Target density of states near the Fermi level of YGa3 (Cu3Au type): scan over thickness of a film with (111) faces

At which thickness of a film with (111) faces does the density of states near the Fermi level of YGa3 (Cu3Au type) come to 0.364 states/eV per atom, within 0.004 states/eV per atom? Runs with PBEsol in GPAW 26.7.0 were made to find out. The set of settings was fixed in advance at 7.3, 9.7, 12.2 and 14.6 Å, so runs could be made at these values only.

The run at 9.7 Å came first and gave 0.386 states/eV per atom. Too high so far. One run alone could not show the direction, and a second was made at 12.2 Å, with 0.364 states/eV per atom. The value lay within the tolerance, which ended the search.